The strain normal to the plane of SrGaGeH (P3m1) as a function of biaxial strain in the (10-10) plane, with a search for a target value

Using PET-OMat-S+D3(BJ) in UPET, I searched for the biaxial strain in the (10-10) plane that gives SrGaGeH (P3m1) a strain normal to the plane of -0.9 %, within 0.1 %. The available settings are -2, -1, +1 and +2 %, and I have no runs between them.

I start at -2 %, which gives 0.9 %.

Because a crystal that is stretched in a plane usually gets thinner across it and the current value is too high, the next setting to try is +1 %. It gives -0.5 %.

The last two runs, joined by a straight line, point to about +1.9 %. I take +2 % as the nearest setting and obtain -0.9 %.

This result is within the tolerance, which ends the search after three runs.